We look for the pressure that gives YNbO4 (Cmmm) a volume per atom of 12.851 Å³, to within 0.020 Å³, using PBEsol in VASP. The only settings we can calculate are 0, 1.5, 3 and 4.5 GPa.

Starting point 1.5 GPa. Result: 12.967 Å³. We know that pressure lowers the volume per atom. With the value too high, the next setting is 3 GPa, and it returns 12.863 Å³. The result falls within the tolerance, and the search ends.